The search covers 13 crystals that contain sodium, with a target formation energy of -2.80 eV/atom and a tolerance of 0.09 eV/atom. Calculations are made with MACE-MPA-0 in MACE, one candidate at a time. For each candidate, the volume per atom from previous calculations is shown in the table below.

```
candidate    structure  volume per atom (Å³)
Na3Ag3P2          Pmmm                25.996
NaHf2BiO6        Fm-3m                13.842
BaNaCeSbO6       F-43m                15.235
NaBiS2          P4/mmm                23.432
NaTaO3          P4/mbm                12.295
NaCuSe          P4/nmm                19.300
NaLaO2            R-3m                16.563
NaLaPb2O6       P4/mmm                15.327
KNaTaNbO6         Pmm2                13.135
Na2MgSeS    I2_12_12_1                27.249
CsNa2BO3          Pmmn                15.158
NaLaTi2O6         Cmmm                11.865
NaLaHf2S6         Amm2                24.538
```

Earlier results for crystals that contain sodium show that those with a larger volume per atom mostly have a higher formation energy. This is used to guide the choice of candidates.

NaLaPb2O6 is calculated first, giving -1.69 eV/atom. This is too high, so a crystal with a smaller volume per atom is taken next: NaLaTi2O6, with 11.865 Å³. It gives -3.18 eV/atom. A straight line through the last two results puts the target at a volume per atom of about 12.748 Å³. KNaTaNbO6 comes nearest among those left (13.135 Å³) and gives -2.69 eV/atom. The linear estimate based on the last two results is a volume per atom of 12.850 Å³. NaTaO3, with 12.295 Å³, is the closest candidate left, and -2.81 eV/atom is obtained. This crystal is therefore the one that was sought, and the search ends.